## Selection of a crystal by density from crystals that contain carbon

The aim is to find which of 15 crystals that contain carbon has a density of 6.71 g/cm³, within 0.10 g/cm³. The density is calculated with rVV10 in the unnamed plane-wave code, one candidate at a time. For all candidates, the mean atomic mass is known beforehand:

| candidate | structure | mean atomic mass (u) |
|---|---|---|
| PH2SeC8F3 | P-1 | 17.67 |
| CO2 | Pnma | 14.67 |
| As2TeH4C | P2_1/c | 36.69 |
| CO2 | Pbcn | 14.67 |
| H6C8S | P2_1 | 8.95 |
| H12C20S | P-1 | 8.62 |
| SnGeSiC | P3m1 | 57.86 |
| PH2C8SF3 | P-1 | 14.54 |
| H6C13S4 | P-1 | 12.63 |
| H15C7N2ClO4 | P1 | 7.82 |
| Si3Sn2Pb2C3 | P3m1 | 77.21 |
| H5C5N3O | P-1 | 8.79 |
| H3CCl | P2_1/c | 10.10 |
| ScC | rock salt | 28.48 |
| H15C14SO | P-1 | 7.46 |

Among crystals that contain carbon, a higher mean atomic mass has mostly gone with a higher density in earlier results. The search uses this as a guide. The density of CO2 (Pbcn), the first candidate, comes out as 1.71 g/cm³. Since the value falls short of the target, Si3Sn2Pb2C3 follows, with a higher mean atomic mass (77.21 u) and a result of 6.72 g/cm³. This is within tolerance of the target, 6.71 g/cm³, so this crystal is the one sought. The search took two runs.